The task is to pick, from 13 films that contain silicon, one with a work function of 4.663 eV, allowing 0.030 eV either way. The work function of each candidate is calculated with PBE in the unnamed code, one at a time.

Earlier calculations already give the mean nearest-neighbour distance of each candidate, as listed in the following table.

```
candidate             crystal structure                    film  mean nearest-neighbour distance (Å)
Si9Pb(11-20)                        R3m                   4.0 Å                               2.3650
W2MoSi6(100)                       Fmmm                   6.8 Å                               2.5505
HfVSi4(010)                        Amm2                   8.9 Å                               2.4898
Zr2TiVSi4(100)                        –   8 Å, V at the surface                               2.4954
CoIrSi2(001)                       P2_1                  13.9 Å                               2.3636
RuSi(001)                         P2_13                  21.3 Å                               2.3969
TaSi2(0001)                      P6_222                  13.2 Å                               2.5899
Ni5Pd5Pt2Si5Ge3(100)                  –  8 Å, Pt at the surface                               2.3392
WSi3C4(11-20)                      P3m1                   7.8 Å                               1.8598
Y2AlSi2(100)                       Immm                  10.2 Å                               2.6846
TiPtSi(010)                        Pnma                   5.7 Å                               2.4627
NiPdSiGe(010)                    P2_1/m                   3.4 Å                               2.2834
SiGe2Pb(100)                     Pmn2_1                   4.2 Å                               2.5548
```

A useful guide here comes from earlier results for films that contain silicon. In these, a larger mean nearest-neighbour distance is mostly found together with a smaller work function, and we chose candidates accordingly. We begin the search with Ni5Pd5Pt2Si5Ge3(100) and obtain a work function of 4.830 eV. We need to bring the value down, so the next crystal should have a larger mean nearest-neighbour distance. We pick TiPtSi(010) (2.4627 Å) and get 4.575 eV. From a linear estimate based on the last two results, a mean nearest-neighbour distance of about 2.4201 Å should reach the target. The best match left is RuSi(001), at 2.3969 Å, which gives 4.661 eV. With this result the crystal meets the requirement, and the search stops.